This page records a search among 9 crystals that contain nitrogen for a minimum direct gap of 0.94 eV, with a tolerance of 0.10 eV. Each candidate is calculated in turn with optB88-vdW in Quantum ESPRESSO. The crystal structures were relaxed beforehand with r2SCAN.

The mean atomic mass of all candidates is already available, as shown in the following table.

| candidate | mean atomic mass (u) |
|---|---|
| SrCN2 (R-3m) | 31.91 |
| Y6ScInN8 (R-3m) | 50.33 |
| MgGeN2 (R-3m) | 31.24 |
| MgCN2 (R-3m) | 16.08 |
| CdCN2 (R-3m) | 38.11 |
| Y6ScGaN8 (R-3m) | 47.51 |
| SnCN2 (R-3m) | 39.68 |
| CaCN2 (R-3m) | 20.03 |
| Sc4InN5 (I4/m) | 36.47 |

For crystals that contain nitrogen, previous results suggest that the minimum direct gap is usually smaller when the mean atomic mass is higher. This steers the search.

Starting with MgCN2, the result is 4.67 eV.

The result is too high. Choosing a higher mean atomic mass, we take Y6ScGaN8, whose mean atomic mass is 47.51 u, and get 0.90 eV.

That matches the target of 0.94 eV, and the search stops after two runs.